Which isotropic strain gives InSb (zinc blende) a volume per atom of 31.1 Å³, within 0.1 Å³? We address this with LDA calculations in the unnamed plane-wave code. Calculations are available only at -2.5, -1, -0.5 and 0 %.

The first run, at 0 %, gives 33.5 Å³. The result to date is too high. The next step follows from the fact that a stretched lattice has more volume per atom. Setting −1 % gives 32.5 Å³. We draw a straight line through the last two results. It reaches the target at about −2.40 %. At −2.5 %, the nearest option, we obtain 31.1 Å³. The target, 31.1 Å³, is thus met within the tolerance. In total the search took three runs.